At which strain along [0001] under uniaxial stress does the mean nearest-neighbour distance of TiCu (WC type) reach 2.7157 Å, give or take 0.0010 Å? Calculations with PBE in VASP 6.6.1 can answer that. Results can be obtained for -2.4, -1.6, -0.8 and 0 % and nothing in between.

A first calculation at -1.6 % yields 2.7233 Å. That lies above the target. To see which way to go, a second run is made at -0.8 %, and it gives 2.7158 Å. That is close enough, and the search ends.